Which of 9 crystals of space group P6_3mc has a band gap of 0.9 eV, within 0.1 eV? We answer this by calculating the band gap with PBE+D3 in GPAW, one candidate after the other. Before these calculations, the structures had been relaxed with PBEsol. For every candidate, the mean atomic mass is known beforehand and given below.

```
candidate  mean atomic mass (u)
AlGa2N3                    34.7
LiCuSb                     64.1
LiZnSb                     64.7
CeAuSn                    151.9
CeAgSn                    122.2
MgTe                       76.0
AlGa2P3                    43.2
CeCuSn                    107.5
CeHgSn                    153.1
```

The search is guided by a trend seen in earlier results for crystals of space group P6_3mc. Those with a higher mean atomic mass mostly have a smaller band gap.

1. Our first calculation, for LiCuSb, gives a band gap of 0.0 eV.
2. The result is below the target. We move to a crystal with a lower mean atomic mass, AlGa2N3 at 34.7 u, and obtain 2.6 eV.
3. A linear estimate based on the last two results points to a mean atomic mass of about 53.9 u. The nearest candidate still available is AlGa2P3, with 43.2 u. It gives 1.5 eV.

At this point the search has run out of useful candidates. Based on what we have computed and on the rule we followed, the wanted crystal should have its mean atomic mass somewhere between 43.2 u and 64.1 u. None of the remaining candidates does. The closest we came was AlGa2P3, with 1.5 eV.